VASP calculations with PBE guide the search. The target is a volume per atom of 12.547 Å³ for BaSrRu2O6 (Imm2), within 0.020 Å³. We vary the biaxial strain in the (001) plane. Our data set gives results at -2.4, -1.6, -0.8 and 0 % only.

We start at 0 %. The result is 12.914 Å³. Here stretching a crystal usually gives it more volume. Our result is too high, so −1.6 % is the sensible next step. It yields 12.675 Å³.

We draw a straight line through the last two results. It hits the target near −2.46 %. We run at −2.4 %, the closest setting, and get 12.555 Å³. This is close enough. We end the search here.

The table below gives the runs in the sequence they were made.

```json
[
  {"strain (%)": 0, "volume per atom (Å³)": 12.914},
  {"strain (%)": -1.6, "volume per atom (Å³)": 12.675},
  {"strain (%)": -2.4, "volume per atom (Å³)": 12.555}
]
```